We want a mean nearest-neighbour distance of 2.1901 Å for TaWMoN3 (R3), within 0.0020 Å. The setting to change is the biaxial strain in the (0001) plane. All runs are PBEsol calculations in VASP. The choice is limited to 0, +1.5, +3 and +4.5 %. A run at a setting in between is not possible.

The first setting is 0 %. It gives 2.1814 Å.

From physics we know that stretching a crystal usually moves its atoms apart. The current value is too low, so we move to +1.5 %. The result is 2.1911 Å.

That is within the tolerance, so the search stops here.

Between the runs, the exact value 2.1901 Å lies at about +1.35 %.